The aim was to find the pressure at which the density of LaCo5 (P6/mmm) reached 9.056 g/cm³, within 0.030 g/cm³. Each run was a PBEsol calculation in VASP. The settings open to the runs were limited to 0, 3, 6, 9 and 12 GPa.

The starting point was 0 GPa, where the value came out as 8.727 g/cm³. At this point the result was too low. It is known that pressure raises the density, so the search moved to 3 GPa. This gave 8.898 g/cm³. A linear estimate from the last two runs put the target at about 5.8 GPa, so the next run was at 6 GPa, the closest setting available. It gave 9.060 g/cm³. Since this lay within the tolerance, the search was complete.